The task is to find the biaxial strain in the (001) plane at which the density of ScTaO4 (Cmc2_1) reaches 5.870 g/cm³, to within 0.010 g/cm³. Calculations with SevenNet-l3i5 in SevenNet are used to answer it. Only the settings 0, +1, +2 and +3 % are available for calculation.

We began at +1 %, which gives 6.038 g/cm³. Because stretching a crystal usually lowers its density, a value that is too high points towards +3 %. That setting is run next and yields 5.864 g/cm³.

This is within tolerance of the target, so the search ends after two runs. Interpolated between runs, the setting for exactly 5.870 g/cm³ is approximately +2.93 %.